At what strain along [001] under uniaxial stress does the Fermi velocity of Ag (bcc) reach 13.80 ×10⁵ m/s, within 0.01 ×10⁵ m/s? Calculations with PBEsol in VASP are used to answer this. The settings open to calculation are restricted to 0, +1.2, +2.4 and +3.6 %.

At 0 %, the starting point, the result is 13.76 ×10⁵ m/s. The search began at the end of the range. That first value was too low. So the remaining settings all lie on one side. Next comes +1.2 %, which gives 13.78 ×10⁵ m/s. A linear estimate from the last two results places the target near +2.4 %. The closest setting that can be used is +2.4 %, which yields 13.80 ×10⁵ m/s. This falls within the tolerance of the target, so the search ends.